Goal: the biaxial strain in the (001) plane where SiGeSn2 (P-4m2)'s mean nearest-neighbour distance comes to 2.6044 Å, within 0.0007 Å. Calculations are done with PBEsol in VASP. We can run the calculation at -1.5, -1, -0.5 and 0 % only.

We begin at -0.5 % and get 2.6090 Å.

So far the value is too high. Since stretching a crystal usually moves its atoms apart, we move to -1.5 %. The result is 2.5993 Å.

From the last two runs, a straight line puts the target at about -0.97 %. The nearest setting is -1 %. There we get 2.6042 Å.

This is within the tolerance. The search ends.